### Finding the pressure at which Cu6Pt (R-3m) reaches a target volume per atom

At what pressure is the volume per atom of Cu6Pt (R-3m) equal to 11.829 Å³, within 0.060 Å³? We answer with r2SCAN runs in VASP 6.6.1. Only the settings 0, 2.5, 5 and 10 GPa can be used for runs.

Start at 0 GPa: the result is 12.276 Å³. So far the result is too high, and pressure lowers the volume per atom. This points to 5 GPa, which gives 11.950 Å³.

The last step pointed the right way but stopped short. At 10 GPa, further on, the result is 11.674 Å³. The target 11.829 Å³ falls between the results for the adjacent settings 5 GPa and 10 GPa, and neither lies within the tolerance. The closest result is 11.950 Å³, for 5 GPa. A linear estimate gives about 7.2 GPa.